## Matching a wanted mean nearest-neighbour distance within crystals that contain phosphorus

Which of 9 crystals that contain phosphorus has a mean nearest-neighbour distance of 2.1487 Å, within 0.0100 Å? The mean nearest-neighbour distance is calculated for one candidate at a time with HSE06 in the unnamed plane-wave code.

The table below gives the known mean atomic mass of every candidate.

| candidate | mean atomic mass (u) |
|---|---|
| Ga5As2PN2 (R3m) | 56 |
| Si3P4 (P6_3/m) | 30 |
| B2AsP (P-4m2) | 32 |
| CdP2 (Pna2_1) | 58 |
| Ag2AsPN4 (I-4) | 47 |
| Al3AgP2Te2 (P-4m2) | 63 |
| Mn2P (I4/mcm) | 47 |
| ZnSiP2 (P-4m2) | 39 |
| CdSiP2 (I-42d) | 51 |

Within crystals that contain phosphorus, earlier results link a higher mean atomic mass to a larger mean nearest-neighbour distance in most cases. This points the search to the next candidate.

1. The calculation for Ag2AsPN4, the first candidate, gives 1.8466 Å.
2. This is too low, so a crystal with a higher mean atomic mass is next: Al3AgP2Te2, with 63 u. It gives 2.5032 Å.
3. A straight line through the last two results puts the target at a mean atomic mass of about 54 u. Of the remaining candidates, Ga5As2PN2 comes nearest, with 56 u, and it gives 2.1545 Å.

This result lies within the tolerance, which identifies the crystal being searched for.